### Selection of crystals of space group R-3m with a given maximum zone-centre phonon frequency without LO shift

Using MACE-MPA-0 in MACE, the maximum zone-centre phonon frequency without LO shift of 9 crystals of space group R-3m is calculated one candidate at a time until one lies within 20.00 cm⁻¹ of 228.79 cm⁻¹. Earlier calculations give the volume per atom for every candidate, as shown in the following table.

| candidate | volume per atom (Å³) |
|---|---|
| Al2CoB6 | 8.11 |
| BaSnTe2 | 38.42 |
| Co2NiRuSi4 | 11.26 |
| Li7AgO4 | 13.49 |
| Mg5TeS4 | 19.32 |
| Sc3AlN4 | 10.75 |
| CsS2O6 | 11.63 |
| SiGe | 21.69 |
| Rb2LiLuCl6 | 28.83 |

Since earlier results for crystals of space group R-3m mostly pair a larger volume per atom with a lower maximum zone-centre phonon frequency without LO shift, the candidates are chosen accordingly. The search begins with Sc3AlN4. Its maximum zone-centre phonon frequency without LO shift is 683.84 cm⁻¹. The value is too high, so we turn to Rb2LiLuCl6, whose volume per atom is larger at 28.83 Å³. Its result is 324.96 cm⁻¹. Being above the target, this calls for a larger volume per atom. BaSnTe2, at 38.42 Å³, gives 111.54 cm⁻¹. For the target of 228.79 cm⁻¹, the computed values and the search rule place the required volume per atom between 28.83 Å³ and 38.42 Å³. No remaining candidate has volume per atom in this range, so the search was stopped after three runs. The nearest value obtained was 324.96 cm⁻¹, for Rb2LiLuCl6.